### Picking a candidate from films with (11-20) faces by ionisation energy

Among 9 films with (11-20) faces, we want one whose ionisation energy is 5.718 eV, within 0.070 eV. The ionisation energy is calculated for each candidate in turn, with PBE in SIESTA 5.4.2. We did not relax the structures in this step. That had already been done with PBEsol.

The band gap for each candidate is already known from earlier calculations:

| candidate | crystal structure | film | band gap (eV) |
|---|---|---|---|
| MnCdTe2(11-20) | P3m1 | 6.8 Å | 0.4 |
| GaIn4Sb2P3(11-20) | R3m | 8.5 Å | 1.0 |
| ScGaHgO4(11-20) | R3m | 6.7 Å | 1.7 |
| Cd2Pb3Te4Se(11-20) | R-3m | 6.6 Å | 0.2 |
| GaInAs2(11-20) | R3m | 8.3 Å | 1.2 |
| ZrSiC2(11-20) | R3m | 8.2 Å | 0.8 |
| ScAlInN3(11-20) | P3m1 | 6.2 Å | 0.4 |
| Be3HgSe2S2(11-20) | R3m | 5.5 Å | 1.4 |
| NaNbO3(11-20) | R3c | 11.0 Å | 2.5 |

Within films with (11-20) faces, the ionisation energy is mostly higher when the band gap is larger, based on earlier results. We lean on that here.

Our first run is on GaInAs2(11-20), which gives 4.894 eV. We fell short, so the next pick has a larger band gap. That is ScGaHgO4(11-20), with 1.7 eV, giving 5.937 eV. From the last two runs, a linear estimate suggests a band gap near 1.6 eV. Be3HgSe2S2(11-20) is closest among the rest at 1.4 eV, and it comes out at 5.689 eV. This crystal fits the requirement, which wraps up the search after three runs.